We look for the pressure that brings the mean nearest-neighbour distance of InCu2 (P6_3/mmc) to 2.5689 Å, allowing a deviation of 0.0030 Å. Each run uses PET-OMat-S in UPET. The available settings are 0, 2.5, 5 and 7.5 GPa, and no other values can be run.

Starting at 2.5 GPa, we obtain 2.5880 Å. It is known that pressure usually brings the atoms closer together. Since the value so far is too high, this points the search toward 5 GPa, and that setting gives 2.5694 Å. Since this value lies within the tolerance, no further run is needed.